We seek the biaxial strain in the (0001) plane at which ZnBeS2 (P3m1) has a band gap of 2.88 eV. A deviation of 0.03 eV is accepted. The band gap is calculated with PBE, using FLEUR. The crystal structures had been relaxed beforehand with PBEsol. Calculations are available only at the following settings: -3, -1.5, 0, +1.5 and +3 %.

At 0 %, the starting point, the value is 3.09 eV. The value is above the target. The direction to move is not yet known, so we try -3 %. The result is 2.77 eV. A straight line through the two latest results suggests about -2.0 %. Since -1.5 % is the nearest setting, we run there. It gives 2.94 eV. The target of 2.88 eV falls between the results of -3 % and -1.5 %, which are adjacent settings. Both miss the tolerance. We therefore report -1.5 % as the closest, with 2.94 eV. A linear estimate gives about -2.0 % for the target.